We want to find, among 13 crystals of three elements, one whose volume per atom is 11.77 Å³ to within 0.60 Å³. Each candidate is calculated in turn with AM05 in SIESTA 5.4.2. The mean atomic mass of each candidate is already known and is listed below.

```
candidate     structure  mean atomic mass (u)
In4AsP3            Amm2                    78
TaPO             P2_1/c                    76
Si14GePb          P-42m                    42
Y3InN             Pm-3m                    79
HfMoSi             Pnma                   101
NaBeAs     half-Heusler                    36
RbIO4             F-43m                    46
Cd4Te3Se             Pm                   114
MgZnO2           Pmn2_1                    30
AgAsO2               C2                    54
VSn3O8             Immm                    45
CaCu2Ge2         I4/mmm                    62
TiNbN2             C2/m                    42
```

Since earlier results for crystals of three elements show that a higher mean atomic mass mostly goes with a larger volume per atom, this trend serves as a guide in the search.

The search opens with TiNbN2, whose volume per atom is 9.94 Å³. The result is too low. Following the rule of thumb, we pick RbIO4, which has a higher mean atomic mass of 46 u, and obtain 25.30 Å³. The result is too high. Following the rule of thumb, we pick VSn3O8, which has a lower mean atomic mass of 45 u, and obtain 11.90 Å³. The result agrees with 11.77 Å³ within the tolerance, so this is the crystal that was sought.